GaBSbP (P3m1): choice of biaxial strain in the (10-10) plane for a target strain normal to the plane

Question: which biaxial strain in the (10-10) plane brings the strain normal to the plane of GaBSbP (P3m1) to 0.68 %, within 0.06 %? Method: LDA in VASP. No setting other than -1.6, -0.8, +0.8 and +1.6 % is open for a run.

First run: −0.61 % at +1.6 %.

So far the result is too low. Since a crystal that is stretched in a plane usually gets thinner across it, the search moves to +0.8 %. The value there is −0.31 %.

By a straight line through the last two results, the target lies at about −1.84 %. −1.6 % is the nearest setting that can be used. It gives 0.67 %.

That is within the allowed distance from 0.68 %. The search is complete.

The complete set of runs is tabulated here in sequence.

```json
[
  {"strain (%)": 1.6, "normal strain (%)": -0.61},
  {"strain (%)": 0.8, "normal strain (%)": -0.31},
  {"strain (%)": -1.6, "normal strain (%)": 0.67}
]
```